# Matching a set ionisation energy for Pt3Te2Se2S2 (single layer) by varying the biaxial strain in its plane

The aim is to find the biaxial strain in its plane at which the ionisation energy of Pt3Te2Se2S2 (single layer) reaches 6.01 eV, to within 0.02 eV. This is determined from calculations with PBE0@PBE in GPAW. Structural relaxation was carried out separately, with r2SCAN, before these values were calculated. Calculations are available only at -1, 0, +1 and +2 %.

At 0 %, the first calculation gives 5.82 eV. As the result is too low and the direction is not yet known, a further run is made at −1 %. This gives 5.69 eV. A linear estimate from the last two runs puts the target at roughly +1.5 %. The closest setting available is +1 %, and it gives 5.92 eV. On a linear estimate from the two latest runs, the target lies near +1.8 %. The nearest setting is +2 %, giving 6.02 eV. This meets the target within the tolerance, so the search is complete after four runs.